Adjusting the shear strain ε_xy to reach a target energy above the undeformed crystal in HgTe (zinc blende)

In this example, the shear strain ε_xy is sought at which the energy above the undeformed crystal of HgTe (zinc blende) reaches 2.5 meV/atom, within 0.2 meV/atom. The question is answered by calculations with r2SCAN in the unnamed plane-wave code. For this question, the settings at which runs can be carried out are +0.29, +0.57, +0.86, +1.14, +1.43, +1.71 and +2 %, and no others.

A value of 1.2 meV/atom is found in the first run, which is made at +1.14 %. So far the result is too low. It is known that the energy rises as the crystal is deformed further. Accordingly, +1.43 % is tried next, and 1.9 meV/atom is obtained. The last step went in the right direction but not far enough. The next run is therefore made further on, at +1.71 %, and gives 2.6 meV/atom. The required accuracy has been reached, and the search is finished with three runs.